This search looked for the biaxial strain in the (0001) plane at which MgSnO3 (R-3) had a mean nearest-neighbour distance of 2.007 Å, within 0.001 Å. All runs used rigid-ion Morse in LAMMPS. Only the settings -1.5, -1, -0.5 and 0 % were accessible to the calculations.

We started at −0.5 %, which gave 2.016 Å.
Because stretching a crystal usually moves its atoms apart, a value that was too high pointed towards −1 %. The run at −1 % gave 2.011 Å.
A linear estimate from the last two runs put the target at about −1.40 %, so we ran at −1.5 %, the closest setting available. It gave 2.007 Å.
This was close enough to the target, and we stopped the search at that point.

All runs made so far are collected in the following table in the order they were carried out.

| strain (%) | mean nearest-neighbour distance (Å) |
|---|---|
| −0.5 | 2.016 |
| −1 | 2.011 |
| −1.5 | 2.007 |